# CaAl2 (cubic Laves): volume per atom controlled by pressure

A series of PBEsol calculations with Quantum ESPRESSO 7.5 was used to identify the pressure at which the volume per atom of CaAl2 (cubic Laves) comes to 20.507 Å³, within 0.030 Å³. Calculations are available only at the following settings: 0, 0.5, 1 and 2 GPa.

An initial calculation at 0 GPa yields 20.823 Å³.

It is known that pressure lowers the volume per atom. As the value so far was too high, the search moved to 1 GPa, where the result was 20.490 Å³.

This lies within the tolerance of the target value, and the search therefore stops here.

Interpolation between the calculated points places the exact value of 20.507 Å³ near 0.949 GPa.